Among 14 crystals of space group Imm2 that contain arsenic, a crystal with a maximum zone-centre phonon frequency without LO shift of 214.8 cm⁻¹, within 10.0 cm⁻¹, was sought. Candidates were calculated one after another with PET-OMAD-S in UPET. Each candidate was listed with its mean atomic mass, which was known beforehand.

| candidate | mean atomic mass (u) |
|---|---|
| Al2Ga2InAs5 | 68 |
| Ta2Nb4AsP5 | 80 |
| TaNbSbAs | 118 |
| AlGaInAs3 | 73 |
| Ga3In2As3N2 | 69 |
| Al2BAsP2 | 34 |
| Ga3As2P | 65 |
| NbAs2PI2 | 88 |
| Ga2InAs3 | 80 |
| Al2InAs3 | 66 |
| GaIn2Sb2As | 103 |
| Al5AsP4 | 33 |
| Ga5SbAs4 | 77 |
| Ga2BAs2P | 55 |

The choice of candidates followed earlier results for crystals of space group Imm2 that contain arsenic, in which a higher mean atomic mass mostly came with a lower maximum zone-centre phonon frequency without LO shift. Ga3In2As3N2 was calculated first and gave 482.9 cm⁻¹. A result that high called for a higher mean atomic mass. The next candidate, GaIn2Sb2As, with a mean atomic mass of 103 u, gave 213.1 cm⁻¹. This was the crystal that had been looked for, and the search ended.